Which of 15 crystals of space group R3m that contain arsenic has a density of 5.897 g/cm³, within 0.100 g/cm³? To answer this, the density is computed for each candidate in turn, with AM05 in SIESTA 5.4.2.

The table below lists each candidate together with its mean atomic mass, which is already known.

| candidate | mean atomic mass (u) |
|---|---|
| AuSbAsCl | 107.28 |
| Ga2AsP | 61.34 |
| AuSbAsBr | 118.39 |
| Al2Ga3As2N3 | 45.50 |
| Sb3As | 110.05 |
| Ga4SbAs2P3 | 64.34 |
| In2SbAs | 106.58 |
| SnPbBiAs | 152.45 |
| Ga4InSb4As | 95.57 |
| AuSbAsI | 130.14 |
| AlGa4As2P3 | 54.86 |
| Ga4InAs2P3 | 63.65 |
| GaInSbAs | 95.31 |
| Li2Zn2AsP | 41.76 |
| Al2Ga3Sb3As2 | 77.83 |

The choice was guided by a trend found in earlier results for crystals of space group R3m that contain arsenic: where the mean atomic mass is higher, the density is mostly higher as well. The first candidate is AuSbAsCl, with a calculated density of 7.477 g/cm³. This result is too high, so a crystal with a lower mean atomic mass is taken next: Ga4SbAs2P3, with 64.34 u. It gives 4.518 g/cm³. The straight line through the two latest results indicates a mean atomic mass of about 84.35 u. Among those left, Al2Ga3Sb3As2, at 77.83 u, is nearest. It yields 4.806 g/cm³. To raise the result, a candidate with a higher mean atomic mass is selected: Ga4InSb4As (95.57 u), giving 5.422 g/cm³. The value falls short of the target. The next candidate therefore has a higher mean atomic mass: In2SbAs, at 106.58 u, which gives 5.512 g/cm³. Within the set of candidates, the search produced no match. According to the results and the rule governing the search, a mean atomic mass between 106.58 u and 107.28 u would be required. No untried candidate has a value in this interval. The result closest to it was 5.512 g/cm³, for In2SbAs.